The target is a shear modulus of 21 GPa, within 1 GPa, among 10 crystals that contain bromine. Each candidate is calculated in turn with PBEsol, using VASP 6.6.1.

Below, the volume per atom of each candidate is given as found in earlier calculations.

```
candidate            structure  volume per atom (Å³)
Li2BrCl                 P4/mmm                18.080
Cs2Cd2Br3Cl3              R-3m                30.607
NaAg2IBr2                 P3m1                25.517
Mg4AsBr5                 P-62m                28.666
K4BrCl3                  Im-3m                27.316
Cs2MgCdBr6               P-3m1                32.835
K3I2Br                  P4/mmm                35.466
CsZnBr3               P6_3/mmc                30.826
CsCdBr3       cubic perovskite                33.053
Cs2AgBiI5Br               I4mm                41.250
```

Within crystals that contain bromine, earlier results link a larger volume per atom to a lower shear modulus in most cases, which guides the choice of candidates. K4BrCl3 comes first. Its shear modulus is 11 GPa. With the result too low, Li2BrCl is chosen for its smaller volume per atom of 18.080 Å³. It returns 21 GPa. This is the crystal the search was looking for, found after two runs.